## Finding the strain along [0001] under uniaxial stress that gives GaInP2 (P3m1) a target phonon-limited hole mobility at 300 K along the stress

The aim is to find the strain along [0001] under uniaxial stress at which GaInP2 (P3m1) has a phonon-limited hole mobility at 300 K along the stress of 104 cm²/(V s) (tolerance 1 cm²/(V s)). Calculations were run with PBEsol in Quantum ESPRESSO 7.5. The mobility also draws on other calculations: HSE06 bands from VASP, and GGA electron–phonon couplings from Quantum ESPRESSO. The available settings are limited to 0, +1.2, +2.4 and +3.6 %.

The first run, at 0 %, gives 110 cm²/(V s).

The first run used a setting at one end of the available range, and its value was too high. Only settings on one side therefore remain, and the next is +2.4 %, which gives 98 cm²/(V s).

Drawing a straight line through the last two results puts the target near +1.2 %. At +1.2 %, the nearest setting available, the value is 104 cm²/(V s).

This is within the tolerance of the target, so the search ends here.